Identification of a crystal with a specified band gap among crystals that contain germanium

From a set of 13 crystals that contain germanium, a crystal with a band gap of 0.9 eV, within 0.2 eV, is to be found by successive N12 calculations with VASP. Values of the mean nearest-neighbour distance from earlier calculations are given below for all candidates.

```
candidate	mean nearest-neighbour distance (Å)
Zr2TiGeO8 (I-4)	1.855
ZnCu2GeS4 (I-42m)	2.257
MgGeAs2 (I-42d)	2.469
SrPdGe3 (I4mm)	2.647
MgGeBi2 (I-42d)	2.789
Co3IrSi3Ge (R3)	2.340
TiZn2GeO6 (R3)	1.887
SrNiGe3 (I4mm)	2.514
HfCo2Ge2 (I4/mmm)	2.396
MgCu2GeSe4 (I-42m)	2.418
Zr2SiGeO8 (I-4)	1.771
Zr2GeSnO8 (I-4)	1.914
Co3NiSi3Ge (R3)	2.314
```

The choice of candidates is guided by earlier results for crystals that contain germanium, in which those with a larger mean nearest-neighbour distance mostly show a smaller band gap.

A value of 0.0 eV is obtained for HfCo2Ge2, the first candidate. Since this result is too low, a crystal with a smaller mean nearest-neighbour distance is selected next: ZnCu2GeS4, with 2.257 Å, which gives 0.9 eV. With this value, the target of 0.9 eV is reached, and this crystal was taken as the answer after two runs.